### Search over pressure for a target lattice parameter c in Zn2TeSe (P3m1)

Using LAMMPS 22 Jul 2025 with Stillinger-Weber, we locate the pressure at which Zn2TeSe (P3m1) reaches a lattice parameter c of 6.562 Å to within 0.010 Å. The available settings are limited to 0, 2, 4, 6 and 8 GPa.

At 0 GPa, the first calculation yields 6.845 Å. So far the result is too high. From physics, pressure usually shortens the lattice parameters. This points to 4 GPa, and the run gives 6.702 Å. A straight line through the last two runs reaches the target at about 7.9 GPa. The nearest available setting is 8 GPa, which gives 6.564 Å. This satisfies the tolerance, and the search concludes.